Search of crystals of space group I-4m2 for a set value of elastic constant C11

The aim is to find which of 14 crystals of space group I-4m2 has an elastic constant C11 of 115.9 GPa, to within 8.0 GPa. The elastic constant C11 is calculated with PET-MAD-S 1.6 in UPET, one candidate at a time.

The following table lists the volume per atom of the candidates, drawn from calculations carried out earlier.

\begin{tabular}{lr}
\hline
candidate & volume per atom (Å³) \\
\hline
Al2GaAs2P & 22.086 \\
Ga2CuSbS2 & 21.944 \\
Be5TeS4 & 15.889 \\
ZnCd2S3 & 23.283 \\
MgScS2I & 26.824 \\
MgZn4Te3Se2 & 26.894 \\
ZnCd2Te3 & 32.844 \\
Ge4C & 17.887 \\
TlAuTe2 & 30.930 \\
Zn5TeSe2S2 & 22.479 \\
AlIn2Sb2P & 29.865 \\
MgCd4Te3Se2 & 31.961 \\
Zr2Hf2CN2 & 13.892 \\
GaB2P3 & 14.189 \\
\hline
\end{tabular}

Among crystals of space group I-4m2, a larger volume per atom has mostly gone with a lower elastic constant C11 in earlier results, and the choice of candidates is guided by this.

The first calculation, for MgZn4Te3Se2, yields 86.8 GPa. That falls short, so the next candidate is MgScS2I, with a smaller volume per atom of 26.824 Å³. The calculation gives 65.5 GPa. With MgScS2I the result moves the wrong way, so the volume per atom is only a rough guide. The search continues from here. Since the result falls short of the target, ZnCd2S3 is chosen next for its smaller volume per atom of 23.283 Å³. Its value is 96.7 GPa. A linear estimate based on the last two results puts the required volume per atom at about 21.104 Å³. The nearest candidate left is Ga2CuSbS2, with 21.944 Å³, and the calculation gives 116.8 GPa. This is the crystal sought, as its value is close enough to 115.9 GPa.